The target was a longitudinal speed of sound of 2.7 km/s, with a tolerance of 0.1 km/s, and the candidates were 8 crystals with the wurtzite structure. Each run used MACE-MPA-0 in MACE 0.3.16 and covered a single candidate.

Earlier calculations had given the mean nearest-neighbour distance for every candidate. These values are collected in the following table.

```
candidate,mean nearest-neighbour distance (Å)
ZnS,2.36
HgO,2.29
CdS,2.57
ZnO,2.00
MgO,1.99
InBi,2.94
GaP,2.39
AlSb,2.69
```

For crystals with the wurtzite structure, earlier results indicated that a larger mean nearest-neighbour distance mostly went with a lower longitudinal speed of sound. We used this to choose among the candidates.

For the first candidate, GaP, the calculation gave 5.9 km/s. Since the last result was too high, a candidate with a larger mean nearest-neighbour distance was taken. For InBi (2.94 Å), 2.7 km/s was obtained. This crystal fell within the tolerance, so the search was complete after two runs.